Which of the crystals that contain mercury has the wanted minimum direct gap?

Among 10 crystals that contain mercury, which one reaches a minimum direct gap of 2.394 eV within 0.070 eV? The minimum direct gap is calculated for a single candidate at a time, using rev-vdW-DF2 in Quantum ESPRESSO 7.5.

The following table summarises what earlier calculations tell us about the volume per atom of each candidate.

| candidate | structure | volume per atom (Å³) |
|---|---|---|
| HgI2 | Cmc2_1 | 40.02 |
| Hg3Bi2S2Cl8 | C2/m | 26.95 |
| HgF | I4/mmm | 18.88 |
| HgCl2 | Cmc2_1 | 28.80 |
| HgI2 | P4_2/nmc | 40.71 |
| HgCl | I4/mmm | 27.78 |
| HgCl2 | P4_2/nmc | 28.00 |
| HgAsI2N | Amm2 | 32.42 |
| HgBr | I4/mmm | 30.78 |
| HgBr2 | P4_2/nmc | 33.32 |

Previous results for crystals that contain mercury point to a simple trend, in which those with a larger volume per atom mostly have a smaller minimum direct gap. The choice of candidates follows this trend.

We start with HgBr2, which gives 1.174 eV.

The value is too low. Hg3Bi2S2Cl8 has a smaller volume per atom, namely 26.95 Å³, so it comes next, giving 2.892 eV.

From the last two results, a straight line reaches the target at a volume per atom of about 28.80 Å³. We take HgCl2 (Cmc2_1) (28.80 Å³), the nearest remaining candidate, and get 2.804 eV.

That is too high, so next comes a crystal with a larger volume per atom: HgAsI2N, whose volume per atom is 32.42 Å³. It gives 1.240 eV.

A linear estimate from the last two results places the target near a volume per atom of 29.75 Å³. The closest remaining candidate is HgBr, at 30.78 Å³, which gives 2.383 eV.

Its value matches the target of 2.394 eV within the tolerance, so this is the crystal the search was meant to find.